We have 9 crystals of space group Pm-3m that contain sulfur and want one whose band gap is 4.651 eV, give or take 0.090 eV. We calculate the band gap for one candidate after another with PBE0@PBE in GPAW. We don't relax the structures in these runs. That step uses PBEsol, a different method, and happens first.

Here is the mean atomic mass for all the candidates, known before we begin:

```
candidate  mean atomic mass (u)
Ba3MgS4                    70.6
Li8Se3S                    27.0
Ba4Te3S                   120.5
BaMg3S4                    42.3
Ca4S3O                     34.1
Li8SeS3                    19.2
Pb4SeS3                   125.5
Ba4TeS3                    96.6
Ca4SO3                     30.0
```

If we look at earlier results for crystals of space group Pm-3m that contain sulfur, a higher mean atomic mass mostly comes with a smaller band gap. We choose the next candidate with that in mind. We start with Ba4TeS3, and its band gap comes out at 3.312 eV. Too low. We move to a lower mean atomic mass and take BaMg3S4, whose mean atomic mass is 42.3 u. It gives 2.829 eV. Here BaMg3S4 pulls us away from the target, contrary to what mean atomic mass suggests. So mean atomic mass is not all that matters, and we continue. Since we're below the target, we try Li8SeS3, with its lower mean atomic mass of 19.2 u. It gives 4.652 eV. Here we find it: this is the crystal we are after.